The task is to find the pressure at which WC (WC type) has a volume per atom of 10.55 Å³, within 0.02 Å³. Calculations with PBE in VASP 6.6.1 provide the answer. You can run the calculation only at 0, 4, 8 and 12 GPa.

A first calculation at 12 GPa gives 10.25 Å³. So far the result is too low. We know that pressure lowers the volume per atom. This tells us which side to search, and the next run uses 4 GPa, which gives 10.45 Å³.

The last two runs, joined by a straight line, suggest about 0.0 GPa. The closest available choice is 0 GPa, and it yields 10.55 Å³. The value is within the tolerance, and the search ends after three runs.